The task is to find the shear strain between [11-20] and [1-100] that brings the mean nearest-neighbour distance of ZrTi3Re8 (P3m1) to 2.66 Å. A deviation of up to 0.01 Å is accepted. We use r2SCAN in the unnamed plane-wave code. We can compute results at 0, +2.25, +4.5 and +6.75 %, and at no other setting.

We start at 0 %. The result is 2.69 Å. The search started from an extreme setting. That run gave a value that was too high. All remaining settings therefore lie on one side. The next choice was +4.5 %, which gave 2.66 Å. This meets the target of 2.66 Å within the tolerance. The search ends after two runs.